## Setting the minimum direct gap of InS (single layer) by adjusting the biaxial strain in its plane

Using PBEsol in GPAW 26.7.0, we look for the biaxial strain in its plane that brings the minimum direct gap of InS (single layer) to 1.515 eV, within 0.050 eV. Any answer must be taken from the settings that can actually be run, which are 0, +1.5, +3 and +6 %.

The search begins with a run at 0 %, giving 2.035 eV. The first setting tried sits at the edge of the range, and the result was too high. Only settings on one side are left to try. +1.5 % comes next and yields 1.767 eV. On a straight line through the two most recent points, the target would be met at about +2.9 %. The closest available setting, +3 %, gives 1.512 eV. That is close enough to the target of 1.515 eV, and the search stops after three runs.